Which of 11 crystals of space group P-6 that contain germanium has a density of 8.9 g/cm³ within 0.2 g/cm³? Candidates are calculated one at a time with PBE in GPAW 26.7.0. The candidates and their known mean atomic mass values are as follows.

| candidate | mean atomic mass (u) |
|---|---|
| VRu4Ge | 88 |
| Ni3Pd3Si2Ge | 69 |
| Ru4GeSn | 99 |
| Ni3Pt3Si2Ge | 99 |
| Ru4SiGe | 84 |
| Hf3Ge3N8 | 62 |
| Co3W3Si2Ge | 95 |
| Ru4GePb | 114 |
| Si3Ge3N8 | 30 |
| Ru6SiGe2 | 87 |
| Ti3Co3Si2Ge | 50 |

Earlier results for crystals of space group P-6 that contain germanium show that a higher mean atomic mass mostly goes with a higher density. This guides the choice among crystals of space group P-6 that contain germanium.

The search starts with VRu4Ge, which gives 10.0 g/cm³.

The last value is too high. Moving to a lower mean atomic mass, the next candidate is Ru4SiGe, with 84 u. It gives 9.9 g/cm³.

Since the value exceeds the target, Ni3Pd3Si2Ge is chosen next for its lower mean atomic mass of 69 u. Result: 8.8 g/cm³.

This is the crystal sought, and the search ends.